# Setting the biaxial strain in its plane for a given minimum direct gap of Ga2SeS (single layer)

The question is at which biaxial strain in its plane the minimum direct gap of Ga2SeS (single layer) reaches 2.1 eV, within 0.1 eV. It is answered by PBEsol calculations in GPAW 26.7.0. The runs are restricted to 0, +1.5, +3 and +4.5 %.

A first run at 0 % gives 2.4 eV. Too high a value was returned by the first run, made at an extreme setting. This left settings on a single side, of which +3 % was taken next. It gave 1.8 eV. The last two runs are joined by a straight line, which meets the target at about +1.5 %. The nearest setting, +1.5 %, gives 2.1 eV. With this, the target of 2.1 eV is met within the tolerance, and the search is ended.